This section locates, by MEAM calculations in LAMMPS 22 Jul 2025, the share of Ni replaced by Fe for which the bulk modulus of MnCoNi6 (P4/mmm) equals 180.3 GPa within 0.6 GPa. Calculations are available only at 0, 16.7, 50 and 83.3 %.

At 0 %, the first calculation yields 185.8 GPa. Because the first run, at the end of the range, produced a value above the target, the search continued on the only side left. The run at 50 % gave 175.7 GPa. From the last two runs, a linear estimate puts the target at about 27 %. The closest available setting is 16.7 %, which gives 180.1 GPa. The target of 180.3 GPa is thus met within the tolerance, and the search stops here.

The runs described above are listed below in the order in which they were made.

```
share replaced (%)  bulk modulus (GPa)
0                                185.8
50                               175.7
16.7                             180.1
```